Target density 8.573 g/cm³, tolerance 0.400 g/cm³, among 14 crystals that contain tungsten. Calculations one candidate at a time, PET-MAD-S 1.6 in UPET.

Known in advance for all candidates: the mean atomic mass.

\begin{tabular}{lr}
\hline
candidate & mean atomic mass (u) \\
\hline
W3Si5Ge (Fmm2) & 85 \\
WMoO6 (Amm2) & 47 \\
TaW2Mo2C5 (P-6m2) & 80 \\
W3Mo2 (Fmmm) & 149 \\
HfNbW2Mo2 (Imm2) & 138 \\
Cr2WTeO12 (P4) & 38 \\
W2MoSe9 (P-3m1) & 98 \\
Hf4WSi5 (R-3m) & 104 \\
HfWC (P3m1) & 125 \\
NbW2Si6 (C2/m) & 70 \\
TaAl4W (P4/mmm) & 79 \\
WMoP3N (Cm) & 64 \\
AlW3Mo2N6 (Cm) & 71 \\
HfTiW2Mo2 (Imm2) & 131 \\
\hline
\end{tabular}

For crystals that contain tungsten, mean atomic mass and density have mostly risen together in earlier results: a higher mean atomic mass, a higher density. Candidates are picked accordingly.

1. The first candidate, W3Mo2, gives 15.526 g/cm³.
2. The result is too high. The next candidate is TaW2Mo2C5, with a lower mean atomic mass of 80 u. It gives 12.438 g/cm³.
3. Since the value is above the target, Cr2WTeO12 follows, with its lower mean atomic mass of 38 u. It gives 5.170 g/cm³.
4. A linear estimate through the last two points gives a mean atomic mass of about 58 u. Candidate WMoP3N (64 u) is nearest and gives 7.949 g/cm³.
5. From a linear estimate the target lies at a mean atomic mass of about 70 u. NbW2Si6, with 70 u, comes nearest of those left and gives 8.475 g/cm³.

That matches the target within tolerance. The search ends with this crystal.